Which of 10 crystals that contain zinc has a minimum direct gap of 2.4 eV, within 0.1 eV? Candidates were calculated one at a time using PBEsol in CP2K.

The mean atomic mass of each candidate was already known and is listed below.

```
candidate          mean atomic mass (u)
Li2ZnSnS4 (Pc)                       41
MgZnO2 (Cm)                          30
MgZn4SeS4 (R3m)                      49
Mg7ZnS8 (Cmmm)                       31
Ca2ZnO3 (Immm)                       32
Li2ZnSiSe2S2 (C2)                    41
Ba3ZnP2O (P4/mmm)                    79
Mg3ZnO4 (R-3m)                       25
MgZn2S3 (I-4m2)                      42
ZnSiO3 (Imm2)                        28
```

Among crystals that contain zinc, earlier data showed mean atomic mass and minimum direct gap mostly moving in opposite directions: a higher mean atomic mass usually meant a smaller minimum direct gap. Candidates were picked accordingly. MgZn4SeS4 was calculated first. Its minimum direct gap came out at 1.4 eV. The value was below the target. ZnSiO3 followed, with a lower mean atomic mass of 28 u, and yielded 2.4 eV. The result met the target of 2.4 eV within the tolerance, so this was the crystal being sought.